This search asks which strain along [0001] under uniaxial stress gives MgZn2CdS4 (P3m1) a minimum direct gap of 3.383 eV, with a tolerance of 0.005 eV. The answer comes from a series of calculations with PBE0@PBE in GPAW 26.7.0. For these calculations we started from crystal structures that had been relaxed with PBE. Only -3, -2, -1 and 0 % are available as settings for the runs, and any answer must be chosen from among them.

A first run at −3 % gives us 3.405 eV.

Since the first run sat at the edge of the available settings and its value was too high, all remaining candidates lie on one side. Of these, −1 % comes next, and it gives 3.350 eV.

Using a straight line through the last two points, we estimate that the target lies at about −2.2 %. The run at −2 %, the nearest available setting, yields 3.381 eV.

This is close enough to 3.383 eV to count as a match, so no further runs are needed. In total we made three runs.